Adjusting share of Ge replaced by Si to reach a chosen volume per atom in ZrGe2 (Cmcm)

Here the share of Ge replaced by Si is varied until the calculated volume per atom of ZrGe2 (Cmcm) lies within 0.07 Å³ of 16.83 Å³. All runs use PBEsol in GPAW. Calculations are limited to a fixed set of settings, namely 0, 25, 62.5, 75 and 100 %.

A first calculation at 0 % yields 17.73 Å³. With the starting setting at the edge of what is available and its result above the target, the search can only proceed in one direction. It moves to 25 %, where the calculation returns 17.37 Å³.

Following a straight line through the previous two runs, the target should lie near 63 %. The nearest setting that can be used is 62.5 %, and it yields 16.84 Å³. With this, the target of 16.83 Å³ is met within the tolerance, and no further runs are needed.